### Matching a wanted change in volume per atom within tantalum-doped crystals

Here 12 tantalum-doped crystals are checked one at a time for a change in volume per atom of 1.79 %, to within 0.09 %, using PBEsol in VASP.

For reference, the table below gives the distance to the site's neighbours of the candidates, taken from earlier calculations.

\begin{tabular}{lrrr}
\hline
candidate & crystal structure & defect & mean distance to neighbours (Å) \\
\hline
TiNbAlC & P-3m1 & Ta-doped, cell of 32 atoms & 2.131 \\
NbGaO4 & P2/c & Ta-doped, cell of 48 atoms & 1.995 \\
NbCo3 & Cu3Au type & Ta-doped, cell of 32 atoms & 2.536 \\
Li2ZrWO6 & R3 & Ta-doped, cell of 40 atoms & 1.985 \\
Zr2HfN3 & P-3m1 & Ta-doped, cell of 24 atoms & 2.233 \\
Hf2CO & R-3m & Ta-doped, cell of 28 atoms & 2.272 \\
Hf & hcp & Ta-doped, cell of 36 atoms & 3.091 \\
V3B2 & P4/mbm & Ta-doped, cell of 30 atoms & 2.318 \\
MoO3 & ReO3 type & Ta-doped, cell of 32 atoms & 1.953 \\
YNbSi4 & Amm2 & Ta-doped, cell of 30 atoms & 2.712 \\
SnSiO4 & P2\_1 & Ta-doped, cell of 24 atoms & 1.962 \\
NbSi2 & P6\_422 & Ta-doped, cell of 27 atoms & 2.695 \\
\hline
\end{tabular}

Among tantalum-doped crystals, a larger distance to the site's neighbours has mostly gone with a smaller change in volume per atom in earlier results. That guides the choice here.

Candidate one is Ta-doped NbCo3, which gives 0.06 %.

The last result sits below the target. Next comes Ta-doped V3B2, with its smaller distance to the site's neighbours of 2.318 Å, and it gives 1.81 %.

This is the one. No further candidates are needed.